Finding the strain along [010] under uniaxial stress at which Al3GaIn2P6 (Cm) has the desired volume per atom

To find the strain along [010] under uniaxial stress at which Al3GaIn2P6 (Cm) has a volume per atom of 22.81 Å³ (within 0.02 Å³), I ran PET-OMat-S calculations in UPET. The set of possible settings is fixed: -2, -1, 0, +1 and +2 %.

I started at 0 %, which gives 22.61 Å³. So far the value is too low. The next setting follows from the fact that stretching a crystal usually gives it more volume, which points to +1 %. Its result is 22.72 Å³. A linear estimate from the last two points puts the target near +1.8 %. The closest setting that can be run is +2 %, and it gives 22.82 Å³. That is within the tolerance, so the search stops here.